The question was which of these 15 crystals with the Heusler structure has a lattice parameter a of 6.017 Å, give or take 0.030 Å. I ran the candidates one by one with LDA in ABINIT 10.8.3.

The mean atomic mass is already known for every candidate. Here it is:

| candidate | mean atomic mass (u) |
|---|---|
| LiPd2Si | 61.97 |
| NbWMo2 | 117.16 |
| VAlFe2 | 47.40 |
| LiGa2Pt | 85.37 |
| HfAlAu2 | 149.85 |
| HfGaAu2 | 160.54 |
| TiAlPd2 | 71.92 |
| LiAl2Pt | 64.00 |
| YInCu2 | 82.70 |
| VInFe2 | 69.36 |
| ZrNi2Sn | 81.83 |
| HfInAu2 | 171.81 |
| VCdFe2 | 68.76 |
| TiNbMo2 | 83.17 |
| MgInNi2 | 64.13 |

Among crystals with the Heusler structure, a higher mean atomic mass mostly goes with a larger lattice parameter a. That guides the choice here.

The first candidate was LiPd2Si. Its lattice parameter a came out at 5.819 Å.

That falls short. A crystal with a higher mean atomic mass should help, so I ran LiGa2Pt, whose mean atomic mass is 85.37 u. It gave 6.024 Å.

That matches 6.017 Å within the tolerance. This is the one. It took two runs.